This exercise finds the biaxial strain in the (0001) plane giving PdTe2 (CdI2 type) a c-axis Drude plasma energy of 5.269 eV, within 0.010 eV. All runs are PBEsol calculations in GPAW 26.7.0. Only the settings -0.8, 0, +0.8 and +1.6 % are available for runs.

Starting at -0.8 % gives 5.521 eV.
The first result, taken at an end of the range, was too high. This leaves only one direction open. Running with 0 % gives 5.435 eV.
Fitting a straight line to the last two results puts the target near +1.54 %. The run at +1.6 %, the nearest setting, gives 5.266 eV.
The result lies within the tolerance, and the target of 5.269 eV is met after three runs.